**Crystals that contain molybdenum selected by their Fermi velocity**

Among 11 crystals that contain molybdenum, we search for one whose Fermi velocity equals 7.85 ×10⁵ m/s to within 0.20 ×10⁵ m/s. Each candidate is calculated in turn with r2SCAN in VASP. The structures used here had previously been relaxed with PBEsol. For every candidate, the mean atomic mass is known in advance and is given in the following table.

| candidate | mean atomic mass (u) |
|---|---|
| WMo3 (P2/m) | 117.9 |
| Nb2Mo (Fmmm) | 93.9 |
| WMo (P2_1/m) | 139.9 |
| TaMoC2 (P4/mmm) | 75.2 |
| ZrMoN2 (P-3m1) | 53.8 |
| NiPtMo (Imm2) | 116.6 |
| MoGeSnC (Pmm2) | 74.8 |
| CrMoN2 (P-3m1) | 44.0 |
| NbMo2 (Fmmm) | 94.9 |
| VMoN2 (R-3m) | 43.7 |
| RuMo (R-3m) | 98.5 |

The choice of candidates is guided by earlier results for crystals that contain molybdenum, in which a higher mean atomic mass usually came with a higher Fermi velocity.

We begin with MoGeSnC, for which the calculation gives 4.88 ×10⁵ m/s.

This is too low, so a crystal with a higher mean atomic mass is chosen next: WMo, with a mean atomic mass of 139.9 u. It gives 7.96 ×10⁵ m/s.

The search thus ends with this crystal, which matches the target of 7.85 ×10⁵ m/s within the tolerance. In total it took two runs.